## Picking a crystal by its ionisation energy from among single layers

My aim was a crystal with an ionisation energy of 10.4 eV, within 0.2 eV, chosen from 14 single layers. I calculated each candidate's ionisation energy in turn with HSEsol in VASP. I used crystal structures that had already been relaxed with PBE.

The table below lists the band gap for every candidate, taken from earlier calculations.

```
candidate  band gap (eV)
Al2SeS             2.731
BP                 1.356
CdF2               5.830
As2S3              3.216
Bi2Se3             1.373
Sn4Te3Se           1.142
WMo3S8             2.173
ZrSe2              1.133
CrCl3              3.920
BSb                0.617
Sc2Ge2S5           1.456
BAs                1.185
TiSnF8             6.040
PbI2               3.188
```

Among single layers, earlier results suggest that a larger band gap mostly goes with a higher ionisation energy. That gave me a way to choose.

The search opens with CrCl3, whose ionisation energy turns out to be 8.5 eV. That is too low, so next comes a crystal with a larger band gap: CdF2, with 5.830 eV. It gives 10.4 eV. So this is the crystal the search was meant to find.